The aim is to find, among 12 point defects in crystals that contain sulfur, one whose change in volume per atom equals -0.40 % within 0.10 %. Candidates are calculated one at a time with PBE+D3(BJ), using VASP 6.6.1.

Earlier calculations provide the distance to the site's neighbours of each candidate, listed as follows.

| candidate | crystal structure | defect | mean distance to neighbours (Å) |
|---|---|---|---|
| Al2Cu2Bi2S3Cl8 | P6_3/m | Sn-doped, cell of 34 atoms | 2.8240 |
| WMoS4 | P-6m2 | Re-doped, −1% biaxial strain in the (0001) plane, cell of 24 atoms | 2.3895 |
| NbSnS4 | P-3m1 | 6.25% Sb | 2.8542 |
| TaMoSe2S2 | P-6m2 | Te-doped, cell of 24 atoms | 2.7016 |
| NbWMo2S8 | Pmm2 | P-doped, cell of 24 atoms | 2.4326 |
| GaIn3Se2S2 | R3m | Te-doped, cell of 32 atoms | 2.7872 |
| WMo3Se2S6 | P3m1 | 16.7% P | 2.4167 |
| Mo2SeS3 | Pmn2_1 | 12.5% Fe | 2.3326 |
| TaNbSe3S | P3m1 | In-doped, cell of 24 atoms | 2.7265 |
| TiMoS4 | P-6m2 | 25% Cl | 2.5480 |
| Nb2Se3S | P3m1 | As-doped, cell of 24 atoms | 2.5617 |
| ZrSnSe2S2 | P2/m | 25% Cl, +3% biaxial strain in the (100) plane | 2.7855 |

Earlier results for point defects in crystals that contain sulfur link a larger distance to the site's neighbours to a larger change in volume per atom in most cases, and the candidates are chosen accordingly. We start with Sn-doped Al2Cu2Bi2S3Cl8, which gives -0.21 %. The value is too high. We therefore turn to ZrSnSe2S2 with 25% Cl, whose distance to the site's neighbours is smaller at 2.7855 Å, and obtain 2.24 %. With ZrSnSe2S2 with 25% Cl, the result departs further from the target, contrary to expectation. Factors other than the distance to the site's neighbours therefore matter, and we continue. Since the result exceeds the target, the next candidate has a smaller distance to the site's neighbours. This is Re-doped WMoS4 (2.3895 Å), which gives -0.41 %. This crystal is therefore the one sought, found after three runs.